Finding the biaxial strain in the (0001) plane that gives BaNaBi (P-62m) the wanted band gap

Goal: find the biaxial strain in the (0001) plane at which the band gap of BaNaBi (P-62m) is 0.26 eV, give or take 0.01 eV. The calculations are done with PBE+D3(BJ) in CP2K 2026.2. These calculations start from structures that had already been relaxed with PBEsol. Runs can only be done at the following settings: 0, +0.75, +1.5 and +2.25 %.

The first result, at +0.75 %, is 0.34 eV. That is too high, and from one run we cannot tell which way to go, so the second run is at 0 %. It gives 0.40 eV. From a straight line through the last two points, the target should be at roughly +1.75 %. At +1.5 %, the nearest setting, we get 0.26 eV. This is close enough to the target of 0.26 eV, which ends the search after three runs.